For BP (zinc blende), the aim is to find the share of P replaced by N at which the density comes to 2.99 g/cm³, within 0.03 g/cm³, using PBEsol calculations in VASP. Only the settings 0, 33.3, 66.7 and 100 % were available for the runs.

A first run is made at 100 % and gives 3.51 g/cm³. A value that is too high at an end of the range leaves just one direction to go. So the search moves to 33.3 %. This run gives 3.15 g/cm³. Linear estimation from the last two runs gives about 4 %. Of the available settings, 0 % lies nearest, and it yields 3.00 g/cm³. Since this result is close enough to the target of 2.99 g/cm³, the search ends.